# Using strain along [1-100] under uniaxial stress to adjust the volume per atom of Al2Tl2Se3S (P3m1)

For Al2Tl2Se3S (P3m1), the volume per atom depends on the strain along [1-100] under uniaxial stress. We look for the setting that gives 25.96 Å³, within 0.02 Å³, using PBE+D3(BJ) in GPAW 26.7.0. Not every setting can be computed. The runs are limited to -2.4, -1.6, -0.8 and 0 %.

A first calculation at 0 % gives 26.16 Å³. Here the result is too high. Since stretching a crystal usually gives it more volume, we can tell where to look rather than guess. The next run uses −1.6 %, and it yields 25.95 Å³. This is within the tolerance of the target, so the search ends after two runs. For exactly 25.96 Å³, interpolation between the runs suggests a setting of about −1.524 %.